Tuning the density of SiGe5Sn3C9 (P31m) by biaxial strain in the (0001) plane

At which biaxial strain in the (0001) plane does the density of SiGe5Sn3C9 (P31m) reach 6.27 g/cm³, within 0.02 g/cm³? Calculations with PBEsol in VASP answer this. Calculations can be run at -2, -1, 0, +1 and +2 % only.

At 0 % the result is 6.05 g/cm³. The value so far is too low. Since stretching a crystal usually lowers its density, the next run uses -1 %, which gives 6.16 g/cm³.

A straight line through the last two runs reaches the target at about -2.0 %. The nearest available setting, -2 %, gives 6.26 g/cm³. That is close enough to the target, so the search stops here.